Ge5SnN8 (Pm): biaxial strain in the (100) plane required for a specified minimum direct gap

This search looks for the biaxial strain in the (100) plane that brings the minimum direct gap of Ge5SnN8 (Pm) to 1.32 eV, to within 0.01 eV, using PBEsol calculations in VASP 6.6.1. These calculations start from structures relaxed with another method, PBE. The set of permitted settings is limited to -1, -0.5, 0, +0.5 and +1 %.

The initial run is made at −1 % and gives 1.35 eV. With the first run at an end of the range and its value too high, only one direction is left to explore. The workflow continues with −0.5 %: 1.32 eV. The target of 1.32 eV is met within the tolerance after two runs.